## Crystals that contain tin screened for a target Fermi velocity

The goal is a Fermi velocity of 4.80 ×10⁵ m/s, within 0.40 ×10⁵ m/s, and the candidates are 10 crystals that contain tin. Calculations with vdW-DF-cx in VASP are done for one candidate at a time. Previous calculations provide the mean nearest-neighbour distance for all candidates, summarised here.

```
candidate    structure  mean nearest-neighbour distance (Å)
Cu3Sn           I4/mmm                               2.6951
Ag2AuSn          P-6m2                               2.8895
ZnSnN2           P-6m2                               1.9906
Pd2SnBi          P-6m2                               2.7649
CdSnS2          P4/mmm                               2.7905
SnSb       zinc blende                               2.9439
CuSn              R-3m                               2.7407
SnSb            P6/mmm                               3.0685
SiSn         CsCl type                               3.0025
SiSn              R-3m                               2.5509
```

Since earlier results for crystals that contain tin mostly pair a larger mean nearest-neighbour distance with a higher Fermi velocity, the mean nearest-neighbour distance of each candidate serves as a guide to its Fermi velocity.

A first calculation for CdSnS2 gives a Fermi velocity of 6.71 ×10⁵ m/s. This is too high, so the next candidate has a smaller mean nearest-neighbour distance: Cu3Sn, whose mean nearest-neighbour distance is 2.6951 Å. It gives 9.77 ×10⁵ m/s. Against expectation, Cu3Sn lies further from the target. The mean nearest-neighbour distance alone does not decide the outcome, so the search goes on. Since the value is too high, the next choice is SiSn (R-3m), with a smaller mean nearest-neighbour distance of 2.5509 Å. The result is 4.46 ×10⁵ m/s. This crystal meets the requirement, and the search ends here.